### Exercise: the biaxial strain in the (100) plane that gives AlIn2N3 (Cmc2_1) a chosen minimum direct gap

Exercise: at which biaxial strain in the (100) plane does the minimum direct gap of AlIn2N3 (Cmc2_1) reach 0.64 eV, within 0.02 eV? Calculations with PBEsol in VASP answer this. The search is restricted to 0, +0.75, +1.5 and +2.25 %, since no other settings can be run.

At 0 %, the first run gives 0.67 eV. Too high already at the end setting: this leaves only the settings on one side. Trying +0.75 % next gives 0.58 eV. No setting meets the tolerance. The target 0.64 eV lies between the results for the neighbours 0 % and +0.75 %, but neither is close enough. The nearer is 0 %, with 0.67 eV, and a straight line between the two reaches 0.64 eV at about +0.25 %.